### Search over pressure for a target density of BAs (zinc blende)

Search over pressure for BAs (zinc blende). Target density: 5.530 g/cm³ within 0.020 g/cm³. Each run is an r2SCAN calculation in GPAW. The available settings are 0, 2.5, 5 and 10 GPa. No others can be run.

First setting 0 GPa. The value comes out as 5.198 g/cm³. The value so far is too low. It is known that pressure raises the density. So the next setting is 5 GPa. It gives 5.370 g/cm³.

The last two points on a straight line give about 9.7 GPa for the target. The run goes to 10 GPa, the nearest option, and gives 5.528 g/cm³. This is close enough. The search is complete after three runs.